Finding the strain along [100] under uniaxial stress at which Pd2Pt (I4/mmm) reaches a target density

In this protocol the strain along [100] under uniaxial stress is varied until the density of Pd2Pt (I4/mmm), calculated with PBE in VASP, matches 14.73 g/cm³ within 0.01 g/cm³. Only the settings -2, -1, 0, +1 and +2 % are admissible in the runs, which means that the search proceeds over these values alone.

The search opens with a run at 0 %, which gives 14.69 g/cm³.

As the current result is too low and stretching a crystal usually lowers its density, the search continues on the side this indicates, with -1 %. That run gives 14.73 g/cm³. Since this falls inside the tolerance, the search ends, after two runs in total.